# Setting the minimum direct gap of Mg3BN3 (P4/mmm) by means of strain along [001] under uniaxial stress

The minimum direct gap of Mg3BN3 (P4/mmm) depends on the strain along [001] under uniaxial stress. The aim is a value of 0.37 eV, within 0.01 eV. The runs use PBEsol in VASP 6.6.1. Calculations are available only at 0, +0.5, +1 and +1.5 %.

The search starts at +1.5 %. The result is 0.49 eV. A value that is too high came from the first run. That run used a setting at the end of the range. The remaining candidates all lie on one side. +1 % comes next. The result is 0.45 eV.

A straight line through the last two runs reaches the target at about 0.00 %. The nearest available setting is 0 %. It gives 0.37 eV. This value is close enough to the target. The search is complete.